**Dependence of the lattice parameter a of AlRu (CsCl type) on share of Ru replaced by Ni**

The question is which share of Ru replaced by Ni brings the lattice parameter a of AlRu (CsCl type) to 2.948 Å, within 0.006 Å. It is answered by PBEsol calculations carried out with the unnamed code. Runs are available at 0, 25, 75 and 100 % and at no intermediate or further settings.

A first run at 100 % results in 2.862 Å.

The first run used a setting at one end of the available range, and the result was too low. Only settings on one side are therefore left, and 25 % was run next. It gave 2.950 Å. This is sufficiently close to the target of 2.948 Å, so the search ends after two runs.